**Crystals that contain chlorine screened by minimum direct gap**

Here we search 8 crystals that contain chlorine for a minimum direct gap of 0.695 eV. The tolerance is 0.040 eV. We calculate one candidate after the other with PBE+rVV10L in VASP. The geometry of each crystal was relaxed earlier, using PBE+D3(BJ). For each candidate we already know the mean atomic mass. The table lists it.

```
candidate,structure,mean atomic mass (u)
VInN2Cl2,Cm,44.1
Sb2PI2Cl,Pmc2_1,94.0
CuBiCl4,C2/m,69.1
AuBiCl4,C2/m,91.3
ZrHfCl8,P2,55.3
LuCuCl2F2,P4mm,57.9
ZrCl2,R3m,54.0
Sb2AsI2Cl,Pmc2_1,101.3
```

We can lean on earlier results for crystals that contain chlorine. In those, crystals with a higher mean atomic mass mostly had a smaller minimum direct gap. The choice follows this trend.

The first candidate is Sb2AsI2Cl. Its minimum direct gap comes out as 0.629 eV.

We are below the target. So we look for a lower mean atomic mass. AuBiCl4, at 91.3 u, gives 1.057 eV.

Using a straight line through the last two results, we aim for a mean atomic mass near 99.8 u. The best match left is Sb2PI2Cl, at 94.0 u. It gives 0.668 eV.

This is the crystal we were looking for.